We want the volume per atom of TiSe2 (CdI2 type) to come to 20.298 Å³, within 0.090 Å³, and ask which pressure achieves this. The answer comes from PBE+D3(BJ) calculations in GPAW 26.7.0. The choice is restricted to 0, 1, 2 and 4 GPa, since these are the only settings at which a run can be made.

We begin at 0 GPa and obtain 20.461 Å³. So far the value is too high. Physics gives a clear hint here: pressure lowers the volume per atom. Following that hint, we move to 2 GPa and obtain 19.665 Å³. The target is caught between 0 GPa and 2 GPa. A run at 1 GPa, in between, gives 20.030 Å³. The target of 20.298 Å³ lies between the results for 0 GPa and 1 GPa, two neighbouring settings, but neither result is within the tolerance. The closer of the two is 0 GPa, with 20.461 Å³. A straight line between the two results reaches the target at about 0.4 GPa.